The task: among 13 crystals of space group I4/mmm, find one with a maximum zone-centre phonon frequency without LO shift of 213.25 cm⁻¹, give or take 20.00 cm⁻¹. Each candidate is calculated separately with PET-MAD-S 1.6+D3(BJ), using UPET 0.3.1. The table below gives the mean atomic mass of each candidate, which is known beforehand.

| candidate | mean atomic mass (u) |
|---|---|
| Ag5I4F | 107 |
| Ca4CI4 | 76 |
| Ba3Y2S6 | 71 |
| Sr2TiO4 | 41 |
| CaSe2 | 66 |
| YSc4N5 | 34 |
| Sc4InN5 | 36 |
| Sc4GaN5 | 32 |
| NaBrF | 41 |
| Sc4AlN5 | 28 |
| Ag5Cl4F | 70 |
| Ca4CBr4 | 55 |
| Ag5Br4F | 88 |

For crystals of space group I4/mmm, earlier results show the mean atomic mass and the maximum zone-centre phonon frequency without LO shift mostly moving in opposite directions, so a higher mean atomic mass suggests a lower maximum zone-centre phonon frequency without LO shift. That guides our choice.

We start with Sc4AlN5, which gives 783.03 cm⁻¹.

Since the result exceeds the target, the next candidate has a higher mean atomic mass. This is Ag5Br4F (88 u), which gives 227.01 cm⁻¹.

This crystal fits the target, and the search is done.